The question was which of 12 crystals that contain indium had an effective electron mass of 0.845 mₑ, within 0.020 mₑ. The effective electron mass was calculated for one candidate at a time with MS2 in GPAW. Structural relaxation had been done beforehand with PBEsol. The following table lists the band gap of every candidate, as obtained in earlier calculations.

<table>
<tr><th>candidate</th><th>band gap (eV)</th></tr>
<tr><td>InCl (Cmcm)</td><td>0.8</td></tr>
<tr><td>ScInN2 (P3m1)</td><td>1.5</td></tr>
<tr><td>GaIn3O6 (R3)</td><td>1.6</td></tr>
<tr><td>Al5InAs6 (P3m1)</td><td>1.2</td></tr>
<tr><td>ZnIn4CdO8 (F-43m)</td><td>1.3</td></tr>
<tr><td>Ga5InSb2AsP3 (Pm)</td><td>0.6</td></tr>
<tr><td>CuInS2 (P6_3/mmc)</td><td>1.3</td></tr>
<tr><td>Ga5InSbAs2P3 (Pm)</td><td>0.7</td></tr>
<tr><td>AlGaIn2S6 (R3)</td><td>1.5</td></tr>
<tr><td>In2PbO4 (Ama2)</td><td>2.5</td></tr>
<tr><td>ScAlInN3 (P3m1)</td><td>2.0</td></tr>
<tr><td>AlIn3N4 (P-43m)</td><td>0.5</td></tr>
</table>

In earlier results for crystals that contain indium, those with a larger band gap tended to have a larger effective electron mass. Candidates were chosen with this in mind. ZnIn4CdO8 was calculated first. Its effective electron mass was 0.176 mₑ. The value lay below the target, so In2PbO4, with a larger band gap (2.5 eV), followed. It gave 0.853 mₑ. This crystal matched the target of 0.845 mₑ, and the search was ended after two runs.